## Search over biaxial strain in the (001) plane for a wanted volume per atom of AlGaAsN (Pmm2)

For AlGaAsN (Pmm2), the biaxial strain in the (001) plane was sought at which the volume per atom equals 16.770 Å³, within 0.010 Å³. The answer was obtained from PBE calculations in VASP. Calculations are restricted to the settings 0, +0.75, +1.5 and +2.25 %, and no others can be run.

First, a run at 0 % was made, giving 16.582 Å³. So far the value is too low. The next setting, +0.75 %, was picked on the side indicated by the fact that stretching a crystal usually gives it more volume, and it gave 16.676 Å³. A straight line through the last two runs reaches the target at about +1.50 %. The nearest available setting, +1.5 %, was run next and gave 16.773 Å³. This lies within the tolerance, and the search was stopped after three runs.